The aim is to find the biaxial strain in the (0001) plane at which the strain normal to the plane of Ga2PN (P3m1) reaches 0.81 %, within 0.20 %. This is determined from PET-OMAD-S calculations in UPET. No runs can be made at settings other than -3, -1.5, +1.5 and +3 %.

The first run, at -3 %, gives 1.75 %. So far the result is too high. It is known that a crystal that is stretched in a plane usually gets thinner across it. This points to +1.5 % as the next setting, and it gives -0.80 %.

The linear estimate from the last two runs is about -1.3 %. The closest setting that can be run is -1.5 %, and it gives 0.87 %. This is within the tolerance, and the search ends here.